At which biaxial strain in the (001) plane does the maximum zone-centre phonon frequency without LO shift of SiGeO4 (Cmmm) reach 987.43 cm⁻¹, within 3.00 cm⁻¹? We answer this with calculations using rigid-ion Morse in LAMMPS. Only a fixed set of settings is available. These are -2, -1, 0, +1 and +2 %.

A first run at 0 % gives 1002.94 cm⁻¹. This value is too high. One run does not show which way to go. So we make a second run at +1 %. It gives 986.68 cm⁻¹. This result matches 987.43 cm⁻¹ within the tolerance. So the search is complete.